This workflow looks for the share of Fe replaced by Mn that brings the volume per atom of Fe4Ni7Pt5 (Cmm2) to 12.365 Å³, with a tolerance of 0.006 Å³. The calculations use PBEsol in the unnamed code. Only the settings 0, 25, 50, 75 and 100 % can be computed.

The starting point is 25 %, and the result there is 12.342 Å³.
The result lies below the target. With only one run, the direction is not yet known, so the next run is placed at 50 %. It gives 12.366 Å³.
That is close enough to the target of 12.365 Å³, and the search stops after two runs.
An interpolation between the runs puts the point of exactly 12.365 Å³ at about 49.0 %.